## Biaxial strain in the (001) plane needed to reach a target density in Y3TaO7 (C222_1)

Using MACE-MPA-0 in MACE, we determine at which biaxial strain in the (001) plane the density of Y3TaO7 (C222_1) comes to 6.29 g/cm³, within 0.02 g/cm³. Keep in mind that runs exist only for -3, -1.5, 0, +1.5 and +3 %, so the answer must be one of these settings.

Run one is made at 0 %. It gives 6.17 g/cm³. The value so far is too low. Since stretching a crystal usually lowers its density, the next setting to try is -3 %, which gives 6.41 g/cm³. A straight line through the last two runs reaches the target at about -1.5 %. The nearest available setting is -1.5 %, which gives 6.29 g/cm³. This is close enough to 6.29 g/cm³ to stop, after three runs in total.

The following table gathers the runs from the text above, kept in the order in which they were done.

```
strain (%)  density (g/cm³)
0                      6.17
-3                     6.41
-1.5                   6.29
```